Calculations with PET-OMat-S+D3(BJ) in UPET are used, one candidate at a time, to find which of 16 crystals that contain oxygen reaches a Debye temperature of 448 K, allowing 10 K.

For each candidate, the table gives the mean atomic mass, which is known in advance.

| candidate | mean atomic mass (u) |
|---|---|
| GeSnO4 (Cmmm) | 43 |
| TlHO2 (Pa-3) | 59 |
| SrBiIO2 (Cmcm) | 91 |
| Al6MoO12 (R-3) | 24 |
| Ca6GeO8 (Fm-3m) | 29 |
| Li2TiWO6 (R3) | 34 |
| Y2VInO7 (Cm) | 41 |
| Ba6GeO8 (Fm-3m) | 68 |
| LaClO (P4/nmm) | 63 |
| NbAlO4 (I-4m2) | 31 |
| BaNb2P2O11 (R-3m) | 35 |
| SrBiBrO2 (Cmcm) | 82 |
| NaLaMgMoO6 (F-43m) | 38 |
| K3Cr2CuO8 (P-3m1) | 29 |
| HfVO4 (P2_1) | 49 |
| Ta3VO10 (P1) | 54 |

Among crystals that contain oxygen, a higher mean atomic mass has generally gone together with a lower Debye temperature in earlier results, which helps to decide which candidate to try.

The crystal Li2TiWO6 comes first, and its Debye temperature turns out to be 575 K.

As the result is too high, the search moves to a higher mean atomic mass and takes HfVO4 (49 u), which comes out at 555 K.

To bring the result down, a crystal with a higher mean atomic mass is needed, and LaClO, with a mean atomic mass of 63 u, gives 315 K.

The last two results, taken on a straight line, point to a mean atomic mass of about 55 u, so Ta3VO10 is chosen, whose mean atomic mass of 54 u is closest among those left. It gives 445 K.

This meets the target of 448 K within the tolerance, so this crystal is the match, after four runs.